Search for the strain along [001] under uniaxial stress that sets the Fermi velocity of GaCuS2 (P4/mmm)

We determine, with PBEsol calculations in SIESTA, the strain along [001] under uniaxial stress that brings the Fermi velocity of GaCuS2 (P4/mmm) to 6.819 ×10⁵ m/s within 0.010 ×10⁵ m/s. The available settings are limited to 0, +1, +2 and +3 %.

The search begins at 0 %, with a result of 7.103 ×10⁵ m/s. Settings on only one side remain after the first run, at an extreme setting, returned a value that is too high. Running +1 % next gives 7.014 ×10⁵ m/s. From a linear estimate through the last two points, the target lies at about +3.2 %. The run at the nearest available setting, +3 %, gives 6.819 ×10⁵ m/s. This meets the target of 6.819 ×10⁵ m/s within the tolerance, and no further runs are needed.